We look for a crystal among 11 crystals of space group Cm with a shear modulus of 13 GPa, to within 3 GPa. Each candidate is calculated separately, using PET-OMAD-S in UPET.

Earlier calculations have already provided the mean nearest-neighbour distance of these candidates. They are listed here.

\begin{tabular}{lr}
\hline
candidate & mean nearest-neighbour distance (Å) \\
\hline
CdPbSe2 & 2.87 \\
Ga3InSbAs3 & 2.50 \\
LiLu4CuAg2S8 & 2.42 \\
Mg6Se5S & 2.53 \\
In4AsP3 & 2.55 \\
Ga4InSb2As3 & 2.51 \\
GaIn3N4 & 2.05 \\
NbWAsP3 & 2.43 \\
Hf2Sn2TeS7 & 2.56 \\
Cd6HgTe6Se & 2.76 \\
Sc3AlBN5 & 1.87 \\
\hline
\end{tabular}

In earlier results for crystals of space group Cm, the shear modulus has mostly been lower where the mean nearest-neighbour distance is larger, so the mean nearest-neighbour distance serves as a guide for picking candidates.

The first candidate is Sc3AlBN5, and its shear modulus comes out as 100 GPa. The target lies below this result, so the search continues with In4AsP3, which has a larger mean nearest-neighbour distance of 2.55 Å. It yields 30 GPa. From a straight line through the last two points, the target should lie near a mean nearest-neighbour distance of 2.72 Å. Among the remaining candidates, Cd6HgTe6Se (2.76 Å) is closest, and it yields 13 GPa. This is the crystal the search was looking for.